# The strain along [1-100] under uniaxial stress at which ZnCdSi2O6 (R3) attains a prescribed volume per atom

The aim is to find the strain along [1-100] under uniaxial stress at which the volume per atom of ZnCdSi2O6 (R3) reaches 9.871 Å³ within 0.010 Å³. Each run uses PET-OMAD-S in UPET 0.3.1. Only the settings -3, -1.5, 0, +1.5 and +3 % are available for calculation.

The search starts at −3 %, which gives 9.680 Å³.

The search has so far given a value that is too low. We used the fact that stretching a crystal usually gives it more volume to choose the next setting. That setting is −1.5 %. The result is 9.733 Å³.

A linear estimate gives about +2.4 %. The nearest setting that can be used is +3 %. It gives 9.904 Å³.

Drawing a straight line through the last two runs gives about +2.1 %. At +1.5 %, the nearest available setting, the result is 9.847 Å³.

The search ends without a setting that meets the tolerance. The two neighbouring settings +1.5 % and +3 % bracket the target of 9.871 Å³. Their results both lie outside the tolerance. The closest result is 9.847 Å³, obtained with +1.5 %. Interpolating linearly between them gives about +2.1 %.

The runs described above are summarized below in the order in which they were performed.

```
strain (%),volume per atom (Å³)
-3,9.680
-1.5,9.733
3,9.904
1.5,9.847
```